### Finding the pressure at which CoPd3 (P4/mmm) reaches a set mean nearest-neighbour distance

At which pressure does the mean nearest-neighbour distance of CoPd3 (P4/mmm) reach 2.6010 Å, within 0.0020 Å? I answer this with PBEsol calculations in VASP. The workflow only runs at a fixed set of settings, so I can choose among 0, 4, 8 and 16 GPa and no other values.

At 8 GPa, the first calculation yields 2.5779 Å. So far the result has been too low. Pressure usually brings the atoms closer together, which is why I chose 4 GPa for the next run. The result was 2.5836 Å. Still short of the target, I go further in the same direction, to 0 GPa, which gives 2.6019 Å. That is within the tolerance, so the search stops here.